### Reaching a target uniaxial stress in Al2Ga2BiAs3 (Pm) by adjusting the strain along [100] under uniaxial stress

The question is at which strain along [100] under uniaxial stress the uniaxial stress of Al2Ga2BiAs3 (Pm) reaches 0.8 GPa, within 0.1 GPa. Calculations with PBE in Quantum ESPRESSO are used to answer it. The accessible settings are limited to -1, -0.5, +0.5 and +1 %.

The search begins at +0.5 %, which yields 0.4 GPa.

The value so far is too low. It is known that more stretching needs more tensile stress. The next run therefore uses +1 %, which gives 0.8 GPa. The target of 0.8 GPa is thus met within the tolerance. The search ends after two runs.